To find which of 13 crystals of space group Pmm2 reaches a band gap of 3.7 eV within 0.1 eV, the band gap is calculated for one candidate after another with HSE06@PBE in GPAW. The structures used here come from an earlier relaxation with r2SCAN+D3(BJ).

The table below lists the mean atomic mass already known for each candidate.

```
candidate  mean atomic mass (u)
GaB3PN3                    21.9
W2SeS3                     90.5
AlGa2BN4                   29.2
ZnSn3O4                    60.7
W2Se3S                    106.1
AlBN2                      16.5
AlBAs2                     46.9
InB3AsN3                   33.0
AlBP2                      24.9
AlB3AsN3                   22.0
MgSn5O6                    59.5
ZnSn7O8                    64.0
Al4B4AsN7                  20.3
```

The choice follows a trend seen in earlier results for crystals of space group Pmm2: where the mean atomic mass is higher, the band gap is mostly smaller. The search starts with W2Se3S, which gives 1.3 eV. Too low. The next choice is InB3AsN3, whose mean atomic mass is lower at 33.0 u. It yields 1.6 eV. The result falls short of the target. Next is a crystal with a lower mean atomic mass, Al4B4AsN7 (20.3 u), which gives 2.2 eV. This is too low, so the next candidate has a lower mean atomic mass: AlBN2, with 16.5 u. It gives 3.7 eV. This is the crystal that was looked for, after four runs.